# The biaxial strain in the (001) plane at which MgZn3O4 (Pmm2) reaches a chosen in-plane stress

This section determines the biaxial strain in the (001) plane for which MgZn3O4 (Pmm2) attains an in-plane stress of -1.3 GPa, to within 0.1 GPa, using rigid-ion Morse calculations in LAMMPS. The calculations are possible at the settings -1.5, -0.75, +0.75 and +1.5 % and at no others.

At -0.75 %, the first run gives a value of -0.6 GPa. So far the value is too high. Since more stretching needs more tensile stress, the next setting should lie on the side that corrects this, and -1.5 % was chosen. It gave -1.3 GPa. With this result the target of -1.3 GPa is met within the tolerance, and the search ends.